The target is a transverse speed of sound of 3.088 km/s, with a tolerance of 0.080 km/s, among 10 crystals that contain niobium. Each candidate is calculated in turn with PBEsol in the unnamed plane-wave code.

Each candidate's mean nearest-neighbour distance comes from earlier calculations and is shown in the following table.

```json
[
  {"candidate": "ZrNbCN (P3m1)", "mean nearest-neighbour distance (Å)": 2.2289},
  {"candidate": "Nb3W2 (Fmmm)", "mean nearest-neighbour distance (Å)": 2.7406},
  {"candidate": "Nb5Mo3 (P4/mmm)", "mean nearest-neighbour distance (Å)": 2.7558},
  {"candidate": "Mg2NbO3 (P-3m1)", "mean nearest-neighbour distance (Å)": 2.0947},
  {"candidate": "Ta3Nb2N5 (P-6m2)", "mean nearest-neighbour distance (Å)": 2.2126},
  {"candidate": "Nb3Cu2 (I4/mmm)", "mean nearest-neighbour distance (Å)": 2.6610},
  {"candidate": "HfNb5N6 (P-6m2)", "mean nearest-neighbour distance (Å)": 2.1951},
  {"candidate": "Nb5Cr4W (P4/mmm)", "mean nearest-neighbour distance (Å)": 2.6694},
  {"candidate": "NbSiC2 (P6_3mc)", "mean nearest-neighbour distance (Å)": 1.9532},
  {"candidate": "NbAlCoCu (P4mm)", "mean nearest-neighbour distance (Å)": 2.4986}
]
```

The choice of candidates follows a pattern seen in earlier results for crystals that contain niobium: a larger mean nearest-neighbour distance mostly comes with a lower transverse speed of sound. For Mg2NbO3, the first candidate, the result is 4.939 km/s. Since the value is above the target, a candidate with a larger mean nearest-neighbour distance is chosen: Nb5Cr4W, at 2.6694 Å. Its result is 2.619 km/s. By a linear estimate from the last two results, the target corresponds to a mean nearest-neighbour distance of about 2.5532 Å. Among those left, NbAlCoCu is nearest with 2.4986 Å. It gives 3.336 km/s. That is too high, so a crystal with a larger mean nearest-neighbour distance comes next: Nb3Cu2, with 2.6610 Å. It gives 2.668 km/s. After four runs, the search ends without a match. Judging from the computed results and the search rule, the mean nearest-neighbour distance of the wanted crystal is expected to lie between 2.4986 Å and 2.6610 Å. No remaining candidate has a mean nearest-neighbour distance in that interval. The closest result was that of NbAlCoCu, with 3.336 km/s.